### Screening crystals that contain niobium for a chosen density of states near the Fermi level

This search covers 14 crystals that contain niobium. The target is a density of states near the Fermi level of 0.439 states/eV per atom, within 0.030 states/eV per atom, and each candidate gets its own PBE run in GPAW.

For each candidate, the mean nearest-neighbour distance is known from earlier calculations:

```json
[
  {"candidate": "Ta2NbV2C5", "structure": "Cm", "mean nearest-neighbour distance (Å)": 2.124},
  {"candidate": "NbMoS3", "structure": "P2_1/m", "mean nearest-neighbour distance (Å)": 2.428},
  {"candidate": "NbCrC", "structure": "P3m1", "mean nearest-neighbour distance (Å)": 2.050},
  {"candidate": "TiNbAl2", "structure": "Pmmm", "mean nearest-neighbour distance (Å)": 2.820},
  {"candidate": "NbWMoC3", "structure": "Amm2", "mean nearest-neighbour distance (Å)": 2.203},
  {"candidate": "NbRu", "structure": "P4/mmm", "mean nearest-neighbour distance (Å)": 2.752},
  {"candidate": "NbRuB", "structure": "P-62m", "mean nearest-neighbour distance (Å)": 2.362},
  {"candidate": "Nb4W3Mo", "structure": "Pm", "mean nearest-neighbour distance (Å)": 2.771},
  {"candidate": "Li2NbBiS6", "structure": "R3", "mean nearest-neighbour distance (Å)": 2.460},
  {"candidate": "HfNbGa4", "structure": "Pmmm", "mean nearest-neighbour distance (Å)": 2.656},
  {"candidate": "Nb6AlIn", "structure": "Pm-3", "mean nearest-neighbour distance (Å)": 2.646},
  {"candidate": "ZrHf2NbN4", "structure": "P2/m", "mean nearest-neighbour distance (Å)": 2.251},
  {"candidate": "NbVC2", "structure": "R-3m", "mean nearest-neighbour distance (Å)": 2.147},
  {"candidate": "NbRe", "structure": "Cmmm", "mean nearest-neighbour distance (Å)": 2.759}
]
```

Earlier results show a trend for crystals that contain niobium. A larger mean nearest-neighbour distance usually comes with a higher density of states near the Fermi level. We choose candidates with this in mind. The search begins with NbRuB. The result is 0.647 states/eV per atom. Since the result is too high, the next candidate has a smaller mean nearest-neighbour distance: NbWMoC3, at 2.203 Å, giving 0.493 states/eV per atom. The linear estimate is a mean nearest-neighbour distance of about 2.147 Å. The closest remaining candidate is NbVC2, at 2.147 Å, which gives 0.450 states/eV per atom. The result meets the target of 0.439 states/eV per atom, so this is our crystal.